Selection of a crystal by work function from films with (010) faces that contain germanium

Among 11 films with (010) faces that contain germanium, a crystal with a work function of 4.780 eV, within 0.040 eV, was sought. Candidates were calculated one after another with PBEsol in VASP. The following table gives the mean nearest-neighbour distance of the candidates, as found in earlier calculations.

| candidate | crystal structure | film | mean nearest-neighbour distance (Å) |
|---|---|---|---|
| RuGeO4(010) | Cmmm | 9.5 Å | 1.8916 |
| NiPtSiGe(010) | Pmc2_1 | 5.9 Å | 2.3241 |
| Pd2SiGe(010) | P2_1/m | 5.2 Å | 2.4008 |
| NiRuSiGe(010) | Pmn2_1 | 16.5 Å | 2.3530 |
| IrRuGe2(010) | Pmn2_1 | 5.9 Å | 2.4911 |
| CoNiSiGe(010) | P2_1/m | 4.9 Å | 2.2489 |
| PdPt4Si2Ge(010) | – | 12 Å, Pd at the surface | 2.3763 |
| Si3GeC2(010) | Cc | 15.1 Å | 1.9577 |
| Ti2SiGe(010) | Cmmm | 8.6 Å | 2.6101 |
| Ge2BiSbTe5(010) | Cm | 9.1 Å | 2.8042 |
| HfTiSiGe(010) | P2_1/m | 5.5 Å | 2.5240 |

For films with (010) faces that contain germanium, earlier results showed that the work function was mostly smaller where the mean nearest-neighbour distance was larger. The search made use of this. Calculation began with Ti2SiGe(010), whose work function came out at 3.772 eV. The value lay below the target. CoNiSiGe(010), with a smaller mean nearest-neighbour distance of 2.2489 Å, was calculated next and gave 4.751 eV. This crystal met the tolerance, and the search stopped after two runs.